To determine the share of N replaced by S at which TiN (rock salt) attains a lattice parameter a of 4.35 Å, within 0.01 Å, a series of PBE calculations was carried out in Quantum ESPRESSO. Only the settings 0, 6.25, 12.5 and 25 % can be examined, as the runs are restricted to these values.

The first calculation, at 6.25 %, gives 4.30 Å. This is too low, and a single run does not show in which direction to move, so a second calculation is made at 12.5 %. It gives 4.35 Å. That result falls within the tolerance, which brought the search to an end.